I searched for the pressure that gave TaSbO5 (I4mm) a mean nearest-neighbour distance of 1.887 Å within 0.002 Å, calculating each setting with r2SCAN in VASP 6.6.1. Only the settings 0, 2, 4 and 8 GPa were available for runs, so I could not check anything in between.

Starting at 0 GPa, I got 1.895 Å. With the result too high, I used the fact that pressure usually brings the atoms closer together to pick the side of the next step. 2 GPa gave 1.887 Å. With that run inside the tolerance, the search was complete after two runs.